## Finding the biaxial strain in the (001) plane that gives ZrHfO4 (P-4m2) the wanted minimum direct gap

Using WC in FLEUR, I search for the biaxial strain in the (001) plane at which the minimum direct gap of ZrHfO4 (P-4m2) equals 3.93 eV, within 0.02 eV. For the structures themselves I relied on a prior relaxation with PBE. The settings at which I am able to carry out runs are -1, 0, +1 and +2 %.

My first run is at 0 %. The result is 4.29 eV. That is too high, and a single run does not tell me which way to go, so I make a second run at +2 %. It gives 3.93 eV. That meets the tolerance, and the search is complete.